To find the biaxial strain in the (001) plane at which Mn3Co3Pt2 (P4mm) had a volume per atom of 13.442 Å³, within 0.020 Å³, a series of PBE calculations was run in the unnamed code. Runs were possible at -2, -1, 0, +1 and +2 % and at no intermediate or further settings.

The first run, at 0 %, gave 13.364 Å³. The value so far was too low. Since stretching a crystal usually gives it more volume, the next run used +1 %, which gave 13.445 Å³.

The search was therefore finished, having reached 13.442 Å³ within the tolerance. By interpolation between the runs, the value of exactly 13.442 Å³ would have been obtained at about +0.96 %.